### A chosen lattice parameter a for Na5InS4 (P2_1/m), reached by varying the share of S replaced by Se

The aim is to find the share of S replaced by Se at which Na5InS4 (P2_1/m) has a lattice parameter a of 6.74 Å, to within 0.01 Å. The runs use vdW-DF-cx in SIESTA 5.4.2. Only a fixed set of settings can be run here: 0, 37.5, 50, 87.5 and 100 %.

At 87.5 %, the result is 6.97 Å.

That is too high. One run alone does not tell which way to go, so the next is at 50 %. It gives 6.86 Å.

A straight line through the last two runs reaches the target at about 9 %. The nearest available setting is 0 %, which gives 6.74 Å.

That matches 6.74 Å within the tolerance, so no more runs are needed.